At which biaxial strain in its plane does the mean nearest-neighbour distance of GeBiSbTe4 (single layer) come to 2.9904 Å, within 0.0010 Å? Calculations with PBEsol in VASP answer this. The data set covers 0, +1, +2 and +3 % and no intermediate settings.

The search opens with a run at 0 %, which gives 2.9706 Å. It is known that stretching a crystal usually moves its atoms apart. With the current value too low, the next setting is +2 %, and it gives 2.9903 Å. That result is close enough to 2.9904 Å, and the search stops after two runs.